Screening crystals that contain tin for a target estimated Vickers hardness

Among 10 crystals that contain tin, we look for one whose estimated Vickers hardness equals 8.2 GPa, within 0.3 GPa, calculating one candidate after another with PET-OMat-S in UPET. For each candidate, earlier calculations supply the bulk modulus, shown in the table that follows.

```
candidate	structure	bulk modulus (GPa)
Si14GeSn	P-42m	80.5
GeSn3C2	P3m1	74.0
Ge3Sn3N8	R3	122.5
Si7Ge3Sn4	Imm2	59.9
Si5SnN8	Pm	175.5
GeSn5N8	R-3m	160.9
SiGe2Sn3C2	Cmm2	71.5
GeSn5C4	Imm2	92.6
SnC	P6_3mc	119.6
Si5Ge4Sn3	P31m	58.3
```

The choice follows a trend in earlier results for crystals that contain tin: where the bulk modulus is higher, the estimated Vickers hardness is mostly higher as well.

First, we calculate GeSn5N8 and obtain 15.0 GPa. The result lies above the target. We move to a lower bulk modulus and take GeSn5C4 (92.6 GPa), which yields 9.2 GPa. The last two results suggest, by a linear estimate, a bulk modulus of about 80.8 GPa, so the next candidate is Si14GeSn (80.5 GPa). Its result is 8.4 GPa. This crystal matches the target of 8.2 GPa, so no further candidate is needed.